The question was at which share of Te replaced by Se the effective hole mass of BiSbTe3 (single layer) reached 0.849 mₑ, within 0.020 mₑ. It was answered with PBEsol+D3 calculations in GPAW. The calculations used structures previously relaxed with r2SCAN. Runs were available for 0, 33.3, 50 and 100 %, and only for these.

The search began at 50 %, which gave 0.488 mₑ. Too low so far. The direction could not be told from one run, so a run at 33.3 % was added, which gave 0.426 mₑ. The previous step led away from the target, so a run at 100 %, on the opposite side, followed, giving 0.860 mₑ. This lay close enough to 0.849 mₑ, and the search was ended after three runs. An interpolation between the runs placed exactly 0.849 mₑ near 98.5 %.